At which biaxial strain in its plane does the density of states near the Fermi level of GaHgSeS (single layer) come to 0.395 states/eV per atom, to within 0.006 states/eV per atom? We answer this question with PBE calculations in VASP. Calculations are available only at the following settings: -1, 0, +1 and +2 %.

At 0 %, the initial run gives 0.363 states/eV per atom. Because the value is too low and its dependence on the setting is not yet known, a second run follows at -1 %. It gives 0.341 states/eV per atom.

A linear estimate from the last two results places the target near +1.5 %. We therefore run at +1 %, the nearest setting available, and obtain 0.395 states/eV per atom. The result is within the tolerance, so the target of 0.395 states/eV per atom is met and no further runs are needed.